## Finding the pressure at which Cu (fcc) reaches a target Fermi velocity

The Fermi velocity of Cu (fcc) depends on the pressure. Runs with LDA in CP2K are used to find where it comes to 11.445 ×10⁵ m/s, within 0.009 ×10⁵ m/s. Runs can only be done at 0, 2.5, 5, 7.5 and 10 GPa. Nothing in between is available.

We start at 0 GPa and obtain 11.313 ×10⁵ m/s. Run 1 was at an end of the available range. The value was too low. The search continues on the one remaining side. Setting 2.5 GPa gives 11.361 ×10⁵ m/s. From a linear estimate through the last two points, the target lies near 6.9 GPa. The closest available setting, 7.5 GPa, yields 11.450 ×10⁵ m/s. That is close enough to the target of 11.445 ×10⁵ m/s, so the search stops here after three runs.